### Search of gold-doped crystals for a specified value of substitution energy

Calculations with r2SCAN in VASP 6.6.1 are carried out on 12 gold-doped crystals, one at a time, to find one with a substitution energy of 0.765 eV, within 0.040 eV.

Values of the distance to the site's neighbours from earlier calculations are available for each candidate and are shown in the table below.

| candidate | crystal structure | defect | mean distance to neighbours (Å) |
|---|---|---|---|
| HgCdTe2 | P3m1 | Au-doped, cell of 36 atoms | 2.730 |
| Ni3Pt | Cu3Au type | Au-doped, cell of 32 atoms | 2.652 |
| FeNiSb | R3m | Au-doped, cell of 24 atoms | 2.688 |
| SrCd2AsP | P4mm | Au-doped, cell of 30 atoms | 3.078 |
| Y3Pd4 | R-3 | Au-doped, cell of 28 atoms | 2.980 |
| LiPd2Ge | Heusler | Au-doped, cell of 32 atoms | 2.640 |
| PdTe | NiAs type | Au-doped, cell of 32 atoms | 2.885 |
| CuPt7 | Fm-3m | Au-doped, cell of 32 atoms | 2.785 |
| Y2NiPdBi2 | R3m | Au-doped, cell of 24 atoms | 2.941 |
| CdGeP2 | I-42d | Au-doped, cell of 32 atoms | 2.448 |
| FeNi3 | Cu3Au type | Au-doped, cell of 32 atoms | 2.570 |
| YRh2Si2 | I4/mmm | Au-doped, cell of 25 atoms | 2.507 |

Previous calculations on gold-doped crystals show a tendency for the substitution energy to be lower when the distance to the site's neighbours is larger. This tendency informs the choice of the next candidate.

The first calculation is carried out for Au-doped CdGeP2 and yields a substitution energy of 0.974 eV.

This is too high, so a crystal with a larger distance to the site's neighbours is chosen next: Au-doped FeNi3, with a distance to the site's neighbours of 2.570 Å. It gives 0.831 eV.

From the last two results, a linear estimate indicates a distance to the site's neighbours of approximately 2.626 Å. The next candidate is therefore Au-doped LiPd2Ge (2.640 Å), with the result 0.747 eV.

This crystal is therefore the one sought, and the search ends after three runs.